I tried to identify which of 11 crystals with the Heusler structure has a volume per atom matching 17.306 Å³ within 0.200 Å³. For this I ran SevenNet-l3i5 calculations in SevenNet, one candidate at a time.

The candidates and their known mean atomic mass are given in the following table.

| candidate | mean atomic mass (u) |
|---|---|
| VCo2Si | 49 |
| LiGa2Pd | 63 |
| LiGa2Ni | 51 |
| Ni2ReSi | 83 |
| LiPd2Bi | 107 |
| VMn2Al | 47 |
| FeRu2Sn | 94 |
| TiTa2W | 148 |
| LiGa2Pt | 85 |
| CrAlFe2 | 48 |
| CoCu2Sn | 76 |

Since earlier results for crystals with the Heusler structure show that a higher mean atomic mass mostly means a larger volume per atom, I used the mean atomic mass to decide where to look next.

My first calculation was for LiGa2Pd, with a result of 14.874 Å³.

Because the result was too low, I looked for a higher mean atomic mass and chose FeRu2Sn at 94 u. I got 14.757 Å³.

The result for FeRu2Sn moved away from the target, against the rule of thumb, so the mean atomic mass is clearly not all that matters. I continued the search anyway. Because the result was too low, I looked for a higher mean atomic mass and chose TiTa2W at 148 u. I got 17.279 Å³.

This crystal matches the target of 17.306 Å³ within the tolerance, which ended my search.